**Selecting from crystals that contain aluminium by elastic constant C44**

The aim is to find, among 9 crystals that contain aluminium, a crystal whose elastic constant C44 is 131.6 GPa to within 5.0 GPa. Candidates are calculated one after another using PET-OMat-S in UPET. For each candidate, the formation energy has already been calculated. These values are as follows.

```
candidate  structure  formation energy (eV/atom)
AlPt           P2_13                     −1.0505
Nb2AlC      P6_3/mmc                     −0.5331
Sc2AlN3       I4/mmm                     −1.6255
Al6CoAu        P-6m2                     −0.1716
Al5RhWMo      P4/mmm                     −0.1792
Al5In2N7       I-4m2                     −0.9675
HfAl3Co4       Im-3m                     −0.5335
AlBBiAs          R3m                      0.1943
MnAl9CdMo      P-6m2                     −0.0368
```

The selection is guided by a trend seen in earlier results for crystals that contain aluminium: those with a higher formation energy tend to have a lower elastic constant C44.

The first result, for AlBBiAs, is 35.6 GPa. Being too low, the last result points to a lower formation energy. Al5In2N7, with −0.9675 eV/atom, is calculated next and gives 128.3 GPa. This is the crystal that was sought, and the search ends here.